Here 10 films with (100) faces that contain oxygen are screened for an ionisation energy of 8.46 eV, with a tolerance of 0.10 eV, by calculating one candidate after the other with AM05 in SIESTA. Before these calculations, all structures had been relaxed with PBEsol.

From earlier calculations, the band gap of each candidate is already known:

| candidate | crystal structure | film | band gap (eV) |
|---|---|---|---|
| HfTiO4(100) | P-42_1m | 9.4 Å | 2.93 |
| Ba2CaB2O6(100) | C2/m | 4.2 Å | 2.67 |
| HfO2(100) | P4_2/nmc | 5.4 Å | 2.68 |
| BaCaZr2O6(100) | Imm2 | 8.8 Å | 3.54 |
| InHO2(100) | Pmn2_1 | 8.2 Å | 1.50 |
| SiO2(100) | rutile | 18.9 Å | 4.46 |
| Zn2GeSn2O8(100) | C2/m | 5.2 Å | 2.24 |
| Ba2Mn2Se2OF2(100) | I4/mmm | 4.2 Å | 0.48 |
| NbMnO4(100) | I-4m2 | 3.9 Å | 0.93 |
| ZrHfO4(100) | Cmmm | 13.7 Å | 3.62 |

The choice of candidates is guided by earlier results for films with (100) faces that contain oxygen, in which a larger band gap has mostly gone together with a higher ionisation energy.

HfTiO4(100) was calculated first and gives an ionisation energy of 7.32 eV.

The value falls short, so the next choice is ZrHfO4(100), whose band gap of 3.62 eV is larger. Its result is 7.18 eV.

The result for ZrHfO4(100) moved away from the target, against the rule of thumb, so the band gap is evidently not all that matters. The search continues regardless. As the result lies below the target, the search continues with SiO2(100), where the band gap is larger at 4.46 eV, and obtains 8.40 eV.

Since this meets the target value 8.46 eV, the search is finished.